The question for Mo2TeS3 (Imm2) is at which strain along [100] under uniaxial stress its band gap reaches 0.254 eV, within 0.008 eV. We answer it with PBE+D3(BJ) calculations in VASP. Only the settings -1.6, -0.8, 0, +0.8 and +1.6 % are available for runs.

Our first calculation was done at +1.6 %. It gives 0.376 eV. The first run already used the setting at the end of the range, and its value came out too high. Only settings on one side remain, so the next run used +0.8 %, which gave 0.349 eV.

A linear estimate from the two most recent runs gives about -2.01 %. The nearest available setting is -1.6 %, which yields 0.207 eV. The last two runs define a straight line that crosses the target at about -0.81 %. At -0.8 %, the closest setting we can use, the result is 0.258 eV. This result is inside the tolerance, so the search is complete.